We vary the share of Te replaced by Se for PbTe (rock salt). The goal is a volume per atom of 30.68 Å³, within 0.20 Å³. The calculations use PBEsol in GPAW. Only a fixed set of settings is available. These are 0, 25, 50, 75 and 100 %.

At 0 %, the first run gives 33.19 Å³.
The first run sits at one end of the available settings. Its value is too high. Settings on one side remain to be tried. Next comes 25 %, with a result of 32.02 Å³.
The last two runs give a linear estimate of about 54 %. The nearest available setting is 50 %. There we get 30.79 Å³.
The result agrees with 30.68 Å³ within the tolerance. The search ends after three runs.